CdHgTeSe (Pmm2): finding the right share of Te replaced by S for a target lattice parameter a

Here's the question. At what share of Te replaced by S does the lattice parameter a of CdHgTeSe (Pmm2) reach 4.51 Å, within 0.01 Å? We answer it with PBE calculations in CP2K 2026.2. We can't pick any setting we like. We can run at 0, 25, 50, 75 and 100 %, and only there.

The first run is at 50 %, and it gives 4.44 Å.

The value is too low. To see which way it moves, we need a second run. At 100 % it's 4.33 Å.

Draw a straight line through the last two runs. It hits the target at about 18 %. The nearest setting we can use is 25 %. There we get 4.51 Å.

That does it. The value at 25 % is 4.51 Å, within range of 4.51 Å.